Tuning the minimum optical phonon frequency of YScSi2O7 (C2) by biaxial strain in the (001) plane

I now ask what biaxial strain in the (001) plane brings the minimum optical phonon frequency of YScSi2O7 (C2) to 121 cm⁻¹, allowing a tolerance of 1 cm⁻¹. To find out, I carried out a series of PBEsol calculations in the unnamed plane-wave code. The available data are limited to the settings 0, +1.2, +2.4 and +3.6 %.

At 0 %, the starting point, the result is 125 cm⁻¹. I began at one end of the range of settings, and the result there was too high. All remaining candidates lie on the opposite side, so the second run uses +1.2 %. It gives 121 cm⁻¹. That is close enough to 121 cm⁻¹, and the search is complete.